In this example we search 12 crystals that contain rhenium for one with a density of 19.83 g/cm³, within 0.50 g/cm³. Each candidate's density is calculated in turn with PBEsol in GPAW.

For every candidate we already know the mean atomic mass, as shown in the following table.

```
candidate,structure,mean atomic mass (u)
Re3W,Pmma,185.62
SrReTeO6,P312,55.27
Zr3HfRe8,P3m1,161.82
ReW4,R-3m,184.31
CdRe3Ge2,P6/mmm,136.05
Zn4GaRe,F-43m,86.24
NbRe2,CdI2 type,155.11
ScReC2,P6_3/mmc,63.80
Mn3Cd2Re3Ge4,Cmmm,103.23
Ba2ReGeO6,P-3m1,62.95
HfRe2,P6_3/mmc,183.64
LaRe3Si2,P6/mmm,125.62
```

Among crystals that contain rhenium, a higher mean atomic mass has mostly gone with a higher density in earlier results, and this helps us decide what to try next.

We start with ScReC2, whose density comes out as 10.07 g/cm³. That is too low, so we pick a crystal with a higher mean atomic mass: NbRe2, whose mean atomic mass is 155.11 u. It gives 16.51 g/cm³. That falls short of the target, so we choose a candidate with a higher mean atomic mass, namely Re3W at 185.62 u. The calculation gives 20.62 g/cm³. A linear estimate from the last two results suggests a mean atomic mass of about 179.76 u. Among those left, HfRe2 is nearest at 183.64 u. Its result is 18.08 g/cm³. We are below the target, so we go to ReW4, whose mean atomic mass is higher at 184.31 u. This gives 19.77 g/cm³. The result is near enough to 19.83 g/cm³, and this crystal is the one we wanted.